The aim is the biaxial strain in its plane at which the minimum direct gap of PtSeS (single layer) comes to 1.58 eV, within 0.01 eV. The runs use PBE in GPAW. No setting other than 0, +1, +2 and +3 % can be run.

At 0 %, the first run yields 1.65 eV.

Starting from an end of the range gave a value that was too high. All remaining settings lie on one side, and +2 % is next. The result is 1.49 eV.

The linear estimate from the last two runs is about +0.9 %. The closest setting available is +1 %, which gives 1.57 eV.

That result meets the target of 1.58 eV within the tolerance. The search stops after three runs.